**Search among crystals of two elements for a specified transverse speed of sound**

A crystal with a transverse speed of sound of 3.894 km/s, within a tolerance of 0.100 km/s, is sought among 12 crystals of two elements. Calculations are performed one crystal at a time, with LDA in SIESTA 5.4.2. The candidates and their previously known mean atomic masses are as follows.

```json
[
  {"candidate": "AgAu3", "structure": "Cu3Au type", "mean atomic mass (u)": 174.7},
  {"candidate": "SnSe", "structure": "NiAs type", "mean atomic mass (u)": 98.8},
  {"candidate": "Mg3Sn", "structure": "Cu3Au type", "mean atomic mass (u)": 47.9},
  {"candidate": "NbP", "structure": "I4_1md", "mean atomic mass (u)": 61.9},
  {"candidate": "PdPt3", "structure": "Cu3Au type", "mean atomic mass (u)": 172.9},
  {"candidate": "PtW3", "structure": "Cu3Au type", "mean atomic mass (u)": 186.7},
  {"candidate": "GeSn", "structure": "rock salt", "mean atomic mass (u)": 95.7},
  {"candidate": "Ru3W", "structure": "Pmmm", "mean atomic mass (u)": 121.8},
  {"candidate": "SiC", "structure": "P6_3mc", "mean atomic mass (u)": 20.0},
  {"candidate": "NaAg2", "structure": "cubic Laves", "mean atomic mass (u)": 79.6},
  {"candidate": "ZnAu3", "structure": "Cu3Au type", "mean atomic mass (u)": 164.1},
  {"candidate": "NbS", "structure": "I4_1md", "mean atomic mass (u)": 62.5}
]
```

Earlier results for crystals of two elements show that those with a higher mean atomic mass mostly have a lower transverse speed of sound. This is used to guide the choice of candidates.

The search begins with NaAg2, giving 2.167 km/s. As the last result is too low, SiC, with a lower mean atomic mass (20.0 u), was calculated next and gave 7.713 km/s. A straight line through the last two results put the target at a mean atomic mass of about 61.0 u. Of the remaining candidates, NbP came nearest (61.9 u) and gave 4.101 km/s. A linear estimate from the last two points places the target near a mean atomic mass of 64.3 u. The closest remaining candidate is NbS, at 62.5 u, which yielded 3.943 km/s. The result lies within the tolerance, and the crystal is taken as the one that was looked for.